### A survey of crystals of space group R-3m that contain selenium for a target density

There are 13 crystals of space group R-3m that contain selenium to choose from, and the aim is a density of 7.08 g/cm³, within 0.10 g/cm³. Each candidate's density is computed separately at the rVV10 level in VASP. The following table lists the known mean atomic mass of all candidates.

| candidate | mean atomic mass (u) |
|---|---|
| Ga2TeSe2 | 85.00 |
| Bi2TeSe2 | 140.70 |
| MgSc2Se4 | 61.44 |
| MgAl2Se4 | 56.31 |
| Bi2Te2Se | 150.43 |
| GeSb2Se4 | 90.29 |
| MgGa2Se4 | 68.52 |
| GeSnSe2 | 87.32 |
| GeSe | 75.80 |
| Hg2SeS | 128.05 |
| HfSe2 | 112.14 |
| Sc2TeSe2 | 75.09 |
| Sb2TeSe2 | 105.81 |

Among crystals of space group R-3m that contain selenium, a higher mean atomic mass has generally gone together with a higher density in earlier results. The search makes use of this.

For Hg2SeS, the first crystal calculated, the density is 8.94 g/cm³. As the result exceeds the target, the next candidate should have a lower mean atomic mass. GeSnSe2, with 87.32 u, yields 5.54 g/cm³. On a linear estimate from the last two results, the target corresponds to a mean atomic mass of roughly 105.77 u. The closest remaining candidate is Sb2TeSe2, at 105.81 u, which yields 5.81 g/cm³. As the result falls short of the target, the next candidate should have a higher mean atomic mass. HfSe2, with 112.14 u, yields 7.03 g/cm³. The target of 7.08 g/cm³ is matched to within the tolerance, and the search among the crystals stops here.